**Target minimum direct gap in crystals of four elements**

Candidates: 14 crystals of four elements. Target minimum direct gap 4.249 eV ± 0.200 eV. One calculation per candidate, HSE06, the unnamed code. Geometry from a prior relaxation with LDA.

Table of candidates with mean atomic mass, known in advance:

```
candidate     structure  mean atomic mass (u)
Sr2HfSnO6          I4/m                    57
GaIn3SbP3           R3m                    79
AlGa4In3Sb8         R3m                   102
AlInCdO4            R3m                    45
In2CdSiO6          I4/m                    47
InBiSO2            I4mm                    78
YBiTeO2            I4mm                    91
GaCuTeSe     I2_12_12_1                    85
La2YScO6             Cm                    51
MgZn3Pb2Se6        P31m                    92
KLaZr2O6          I-42m                    46
K2TaNbO6         P4/mmm                    45
ZrSiGe2O8          C2/m                    33
AlGa4In3P8          R3m                    56
```

Among crystals of four elements, those with a higher mean atomic mass have mostly had a smaller minimum direct gap in earlier results, so the search uses mean atomic mass as a guide. Run 1, YBiTeO2: minimum direct gap 2.375 eV. To bring the result up, InBiSO2 is calculated next, with a lower mean atomic mass of 78 u. It gives 1.990 eV. Away from the target with InBiSO2, contrary to what mean atomic mass suggested. Continuing the search. To bring the result up, In2CdSiO6 is calculated next, with a lower mean atomic mass of 47 u. It gives 1.755 eV. In2CdSiO6 moved the result away from the target, against the rule of thumb. Mean atomic mass does not decide alone. Search continues. To bring the result up, ZrSiGe2O8 is calculated next, with a lower mean atomic mass of 33 u. It gives 4.373 eV. Accepted as the crystal looked for. Total: four runs.